Selection of crystals that contain tungsten by density of states near the Fermi level

Among 9 crystals that contain tungsten, one is sought whose density of states near the Fermi level equals 0.419 states/eV per atom, to within 0.040 states/eV per atom. Candidates are calculated one after another with r2SCAN, using the unnamed plane-wave code.

Each candidate's mean atomic mass has been determined previously and is shown below.

| candidate | structure | mean atomic mass (u) |
|---|---|---|
| Ta3W | P4/mmm | 182 |
| Ta4W | I4/m | 182 |
| W2MoSi5Ge | Cm | 75 |
| NbWMo2 | P4/mmm | 117 |
| NbWO4 | I-4m2 | 57 |
| CuW | Pmma | 124 |
| Al5CuWMo | P4/mmm | 60 |
| VWO5 | Amm2 | 45 |
| WMoN2 | P-3m1 | 77 |

The choice of candidates rests on earlier findings for crystals that contain tungsten, according to which their mean atomic masses and densities of states near the Fermi level mostly increase together.

The initial candidate, NbWO4, gives a value of 0.231 states/eV per atom. The value lies below the target. The next candidate is therefore WMoN2, with a higher mean atomic mass of 77 u, and its calculation yields 0.427 states/eV per atom. With this value the search is complete, as this crystal meets the requirement.